# Identification of a crystal with a given mean nearest-neighbour distance from among crystals that contain tin

From 14 crystals that contain tin, a crystal is to be identified whose mean nearest-neighbour distance is 2.5854 Å, within 0.0300 Å. The mean nearest-neighbour distance is obtained one candidate at a time from PET-OMat-S calculations in UPET. The table below lists the mean atomic mass of each candidate, which is already known.

```
candidate	structure	mean atomic mass (u)
SnSiO4	P-42_1m	35.1
GeSnSe2	Cmc2_1	87.3
Cd2SnSe2S	I4mm	88.9
Ti3SnC2	P6_3/mmc	47.7
NiCuAgSn	R3m	87.2
SnPbBi2O6	P4/mmm	84.0
Hf2Sn2Te3Se4S	P1	110.4
ScHfSn	P4/nmm	114.1
Si5GeSn2	Amm2	56.3
Rb2SnF6	P-3m1	44.8
CoGeSnO4	Pm	44.9
Hf3SnO8	I-42m	65.2
Nb3SnS8	P-4m2	54.5
SiSnC2	P3m1	42.7
```

The choice is guided by earlier results for crystals that contain tin: where the mean atomic mass is higher, the mean nearest-neighbour distance is mostly larger as well. The search begins with Rb2SnF6. Its mean nearest-neighbour distance is calculated to be 2.2279 Å. The result lies below the target. The next choice is therefore Hf3SnO8, whose mean atomic mass of 65.2 u is higher. Its result is 2.0416 Å. The result for Hf3SnO8 moved away from the target, contrary to the rule of thumb. The mean atomic mass is therefore not all that determines the result. The search continues. As the value falls short of the target, the next candidate should have a higher mean atomic mass. This is Hf2Sn2Te3Se4S, at 110.4 u, which gives 2.5669 Å. The search is thus complete: this crystal meets the requirement within the tolerance.